## Adjusting the biaxial strain in its plane to set the mean nearest-neighbour distance of CdIBr (single layer)

Using PBEsol in GPAW, we seek the biaxial strain in its plane for which the mean nearest-neighbour distance of CdIBr (single layer) comes to 2.864 Å, allowing a tolerance of 0.001 Å. Only the settings -0.8, 0, +0.8 and +1.6 % were available for the calculations, and any answer must be drawn from them.

We begin at 0 %, which yields 2.850 Å. The value so far was too low. Because stretching a crystal usually moves its atoms apart, the next run used +0.8 %, which gave 2.857 Å. A straight line through the last two runs reaches the target at about +1.60 %. The nearest available setting is +1.6 %, which gives 2.864 Å. This meets the target of 2.864 Å within the tolerance, and the search stops.

The following table summarizes each of the runs described above, listed in the order they were made.

```json
[
  {"strain (%)": 0, "mean nearest-neighbour distance (Å)": 2.850},
  {"strain (%)": 0.8, "mean nearest-neighbour distance (Å)": 2.857},
  {"strain (%)": 1.6, "mean nearest-neighbour distance (Å)": 2.864}
]
```